Which of 9 crystals of space group P312 has a density of 15.991 g/cm³, within 0.400 g/cm³? The density is calculated with PBEsol in CP2K, one candidate at a time.

For every candidate, the mean atomic mass is already known:

\begin{tabular}{lr}
\hline
candidate & mean atomic mass (u) \\
\hline
ScInCu2O4 & 43.9 \\
SiGeO4 & 27.5 \\
GeSnO4 & 42.6 \\
TiMoN2 & 43.0 \\
HfMoN2 & 75.6 \\
HfGeO4 & 52.5 \\
KPtS6I & 61.5 \\
Ta6CN2 & 125.1 \\
TiGeO4 & 30.7 \\
\hline
\end{tabular}

In earlier results for crystals of space group P312, those with a higher mean atomic mass mostly had a higher density. This rule shapes which candidate comes next.

1. First up is GeSnO4, with a result of 3.415 g/cm³.
2. The result is too low. The next pick is Ta6CN2, with a higher mean atomic mass of 125.1 u. It returns 15.762 g/cm³.

That makes this crystal the answer. It took two runs to find it.